# Log: mean nearest-neighbour distance of YSc2InN4 (I-4m2) as a function of strain along [001] under uniaxial stress

I want to find the strain along [001] under uniaxial stress at which the mean nearest-neighbour distance of YSc2InN4 (I-4m2) reaches 2.180 Å, within 0.002 Å, using LDA calculations in CP2K. My runs have to be done at one of -3, -2, -1 and 0 %.

The first run, at 0 %, gives 2.219 Å. The current value is too high, and stretching a crystal usually moves its atoms apart. That points me to −2 %, which came out at 2.194 Å. A straight line through the last two runs reaches the target at about −3.1 %. The nearest setting available is −3 %, which gives 2.180 Å. Good enough: the result is within tolerance, and I made three runs in total.